This page records a search among 11 crystals that contain tantalum for a Debye temperature of 547 K, within 10 K. Each candidate is calculated in turn with PBEsol in the unnamed plane-wave code. Values of volume per atom, known for each candidate from previous calculations, are summarised in the following table.

| candidate | volume per atom (Å³) |
|---|---|
| TaV2N3 (R32) | 9.187 |
| TaNb2N3 (R32) | 10.648 |
| TiTaW2 (P4mm) | 16.151 |
| TaW2N3 (R32) | 10.237 |
| TaVAl6 (P4/mmm) | 15.016 |
| TiTaIrMo (F-43m) | 15.389 |
| Ta3VC2 (P3m1) | 12.915 |
| ZrTa2MoSi2 (Fmm2) | 16.084 |
| Ta6CN2 (P-31m) | 13.255 |
| ZrTaAl2 (P4/mmm) | 17.457 |
| TiTaN2 (P-3m1) | 10.129 |

For crystals that contain tantalum, earlier results indicate that the Debye temperature is mostly lower when the volume per atom is larger. This trend was applied when selecting candidates.

Ta3VC2 is calculated first, and its Debye temperature comes out as 458 K. The value lies below the target, and a candidate with a smaller volume per atom is taken: TaW2N3 (10.237 Å³), which gives 547 K. The target of 547 K is met within the tolerance, so this crystal is the one that was looked for.